Target: a minimum optical phonon frequency of 32 cm⁻¹, within 5 cm⁻¹, for one of 15 crystals of space group F222. Calculations are done one at a time with PET-OMat-S in UPET. From previous calculations, the bulk modulus of each candidate is listed below.

```
candidate	bulk modulus (GPa)
VMoSi2Ge2	163.24
TiVGe4	121.68
TiNbSi4	156.70
TiVSi2Ge2	140.34
TiWSi4	179.14
ScVSi4	120.88
ZnCdSb4	30.20
ZrNbSi4	142.84
ZrVSi4	143.31
ZnCdP4	47.13
Mg2ZnCd2Ni	61.95
ZrHfSi4	123.49
HfNbSi4	150.09
ZrWSi4	162.39
HfTiSi4	133.89
```

For crystals of space group F222, earlier results link a higher bulk modulus with a higher minimum optical phonon frequency in most cases. Candidates are picked with this in mind.

Run 1 is HfNbSi4. Result: 140 cm⁻¹. Since the value is too high, a crystal with a lower bulk modulus is chosen next. This is ZnCdP4, with 47.13 GPa, and it gives 60 cm⁻¹. The result is above target. Next comes ZnCdSb4, whose bulk modulus is lower at 30.20 GPa, and it gives 31 cm⁻¹. Close enough to 32 cm⁻¹, so this crystal is the answer. Stopped after three runs.